# Finding the right thickness of a film with (10-10) faces for a chosen mean nearest-neighbour distance in FePt (R-3m)

The question is simple: for which thickness of a film with (10-10) faces does the mean nearest-neighbour distance of FePt (R-3m) come to 2.5541 Å, within a margin of 0.0001 Å? Calculations with MEAM in LAMMPS supply the answer. The calculations can only be run at a fixed set of settings, however: 3.9, 4.7, 5.5 and 6.3 Å.

The first run, at 6.3 Å, gives 2.5925 Å. The search began at an extreme setting, and the result came out too high. That leaves settings on one side only. Trying 5.5 Å next gives 2.5854 Å. We are heading the right way but have not gone far enough, so 4.7 Å comes next. It gives 2.5544 Å. The last step went the right way but not far enough, so the next run is at 3.9 Å, further on. It gives 2.5541 Å. Close enough to the target of 2.5541 Å, that result ends the search.

The full sequence of calculations, as described above, is set out in the table below.

```
thickness (Å),mean nearest-neighbour distance (Å)
6.3,2.5925
5.5,2.5854
4.7,2.5544
3.9,2.5541
```